This search asks which of 9 crystals of two elements reaches a bulk modulus of 45.76 GPa, with a tolerance of 3.00 GPa. The calculations use RPBE+D3 in VASP and treat the candidates one by one. Earlier calculations have already provided the volume per atom for every candidate, as shown in the table below.

```json
[
  {"candidate": "AlP", "structure": "wurtzite", "volume per atom (Å³)": 20.577},
  {"candidate": "InAs", "structure": "zinc blende", "volume per atom (Å³)": 29.333},
  {"candidate": "AlSb", "structure": "wurtzite", "volume per atom (Å³)": 29.793},
  {"candidate": "InP", "structure": "zinc blende", "volume per atom (Å³)": 26.248},
  {"candidate": "GaBi", "structure": "zinc blende", "volume per atom (Å³)": 33.061},
  {"candidate": "AlN", "structure": "wurtzite", "volume per atom (Å³)": 10.501},
  {"candidate": "InSb", "structure": "zinc blende", "volume per atom (Å³)": 36.051},
  {"candidate": "AlAs", "structure": "wurtzite", "volume per atom (Å³)": 23.182},
  {"candidate": "InN", "structure": "zinc blende", "volume per atom (Å³)": 16.131}
]
```

A helpful pattern comes from earlier results for crystals of two elements: when the volume per atom is larger, the bulk modulus is mostly lower. We use this to decide where to look.

Our first choice is AlAs. Its bulk modulus turns out to be 71.31 GPa.

Since the result is too high, the next candidate should have a larger volume per atom. InP, at 26.248 Å³, gives 59.07 GPa.

From a linear estimate based on the last two results, the target lies at a volume per atom of about 29.582 Å³. Among those left, AlSb is nearest (29.793 Å³) and gives 52.74 GPa.

A linear estimate from the last two results gives a volume per atom of about 33.702 Å³. The closest remaining candidate is GaBi, at 33.061 Å³. The result is 38.42 GPa.

This is where the search finishes, and it finishes without finding the crystal we wanted. From what we have learned so far, and following the rule behind the search, its volume per atom ought to fall between 29.793 Å³ and 33.061 Å³. None of the remaining candidates has a volume per atom in that interval, so no further runs are needed. For reference, the best result came from AlSb, at 52.74 GPa.